The aim was a mean nearest-neighbour distance of 2.0677 Å for BaTiO3 (P4mm), to within 0.0020 Å, by adjusting the strain along [110] under uniaxial stress. The calculations used PBEsol in VASP. No settings other than -2.4, -1.2, 0, +1.2 and +2.4 % can be used for the runs.

At 0 %, the calculation gives 2.0892 Å. Because stretching a crystal usually moves its atoms apart, and the current value is too high, the appropriate next step is −2.4 %. The run there gives 2.0679 Å. The result is within the tolerance, which ends the search after two runs.